# Finding a wanted elastic constant C12 among crystals of space group I-4m2

Which of 10 crystals of space group I-4m2 has an elastic constant C12 of 29.46 GPa, within 1.00 GPa? We calculate the elastic constant C12 one candidate at a time with PBE in VASP 6.6.1.

Here is the mean nearest-neighbour distance of each candidate, as found in earlier calculations.

| candidate | mean nearest-neighbour distance (Å) |
|---|---|
| Cd3Hg2Te4Se | 2.82 |
| Be2HgTe2Se | 2.47 |
| Al5As2P3 | 2.41 |
| LuNbSi2O8 | 1.72 |
| Al3As2N | 2.23 |
| HfTiSiGeO8 | 1.76 |
| Cd3Te2S | 2.74 |
| Cd2HgTe3 | 2.87 |
| Cd5Te2S3 | 2.67 |
| In3As2P | 2.64 |

In earlier results for crystals of space group I-4m2, mean nearest-neighbour distance and elastic constant C12 mostly move in opposite directions: a larger mean nearest-neighbour distance tends to mean a lower elastic constant C12. For Cd3Te2S, the first candidate, we obtain 23.11 GPa. The value falls short, so we look for a smaller mean nearest-neighbour distance. In3As2P has 2.64 Å and gives 22.58 GPa. The result for In3As2P moved away from the target, against the rule of thumb, so the mean nearest-neighbour distance is not all that counts. The search goes on. Since the result is below the target, we pick a crystal with a smaller mean nearest-neighbour distance, namely Al5As2P3 (2.41 Å). It gives 29.56 GPa. This crystal is the one we were looking for, and the search stops here.